# Which share of N replaced by C gives Hf3Nb5N8 (Amm2) the wanted density

The density of Hf3Nb5N8 (Amm2) is to be brought to 9.903 g/cm³ (tolerance 0.030 g/cm³) by varying the share of N replaced by C. Each run uses PBE in SIESTA 5.4.2. Settings that can be run are limited to 0, 25, 62.5, 87.5 and 100 %.

First run at 87.5 %: 9.747 g/cm³.

The value is below the target, and the direction is not yet known. Second run at 25 % gives 10.081 g/cm³.

From a linear estimate through the last two points, the target lies at about 58 %. The nearest setting available is 62.5 %, which gives 9.892 g/cm³.

That meets the target 9.903 g/cm³ within tolerance. Search stopped after three runs.